**Search among crystals that contain arsenic for a target minimum direct gap**

Among 10 crystals that contain arsenic, one with a minimum direct gap of 2.2 eV, within 0.1 eV, was sought. Each candidate was calculated in turn with PBE0@PBE in GPAW. Before these calculations, the structures had been relaxed with PBE.

The table below lists the known mean atomic mass of each candidate.

```
candidate         structure  mean atomic mass (u)
In4AsP3               P-43m                    78
Li3AlMo2As2O14          P-1                    28
Al5GaAs6               P31m                    55
Al12Sb3As8P              Cm                    55
AlGa2As2P              P3m1                    58
Bi3AsO7                 P-1                    74
Al3SbAsP               P3m1                    51
AgAsO3                 C2/c                    46
AlAs            zinc blende                    51
AlGa2As3              I-4m2                    65
```

The candidates were ordered using earlier results for crystals that contain arsenic: in those, a higher mean atomic mass mostly meant a smaller minimum direct gap.

For AlAs, the first candidate, the minimum direct gap came out as 3.2 eV. Being too high, the result pointed to a higher mean atomic mass. AlGa2As2P (58 u) was calculated next and gave 2.2 eV. This was the crystal that was sought, and the search stopped after two runs.